Finding the biaxial strain in its plane that sets the ionisation energy of CrFeBr6 (single layer)

Here the biaxial strain in its plane is varied until the ionisation energy of CrFeBr6 (single layer) lies within 0.01 eV of 6.30 eV. Every run uses PBEsol and the program Quantum ESPRESSO. Runs are available at -1.6, -0.8, 0 and +1.6 % only, so the answer must be sought among these settings.

Starting at 0 %, the result is 6.34 eV. Since the result is too high and its trend is not yet known, a second calculation is carried out at +1.6 %, giving 6.39 eV. A linear estimate from the last two runs puts the target at roughly -1.28 %. The nearest setting we can use is -1.6 %, and there the result is 6.26 eV. From a linear estimate, about -0.62 % should hit the target. The closest available setting is -0.8 %, and its result is 6.30 eV. We are within the tolerance, so the search is complete.